Among 8 crystals that contain potassium, I searched for a heat capacity at 300 K of 14.87 J/(K·mol of atoms) within 0.10 J/(K·mol of atoms), running PBE in Quantum ESPRESSO 7.5 for one candidate at a time. Earlier calculations give the following mean nearest-neighbour distances for the candidates:

```
candidate         structure  mean nearest-neighbour distance (Å)
RbKMg2F6              Fm-3m                               2.2155
K2O            antifluorite                               2.7951
KI                rock salt                               3.5788
KMgF3      cubic perovskite                               2.1929
KMgH3      cubic perovskite                               2.1745
KCl               rock salt                               3.1795
KZnF3      cubic perovskite                               2.2317
KF                rock salt                               2.7022
```

The choice is guided by earlier results for crystals that contain potassium, where a larger mean nearest-neighbour distance mostly came with a higher heat capacity at 300 K.

The first run, for KI, gives 26.30 J/(K·mol of atoms). Too high. Moving to a smaller mean nearest-neighbour distance, I ran KMgH3 (mean nearest-neighbour distance 2.1745 Å) and got 14.81 J/(K·mol of atoms). This crystal meets the target within the tolerance. Total: two runs.